GaIn4As2P3 (R3m) with the biaxial strain in the (0001) plane varied to match a required strain normal to the plane

The exercise asked at which biaxial strain in the (0001) plane the strain normal to the plane of GaIn4As2P3 (R3m) reached -0.88 %, within 0.20 %. Calculations with GFN1-xTB in tblite 0.8.0 were used to answer it. Calculations were limited to the settings -2.4, -1.2, +1.2 and +2.4 %.

The first run, at -1.2 %, gave 0.96 %. The result so far was too high. Since a crystal that is stretched in a plane usually gets thinner across it, the next run used +1.2 %, which gave -0.95 %. The value was within the tolerance of the target, which ended the search. Interpolated between the runs, the value of -0.88 % itself corresponded to about +1.11 %.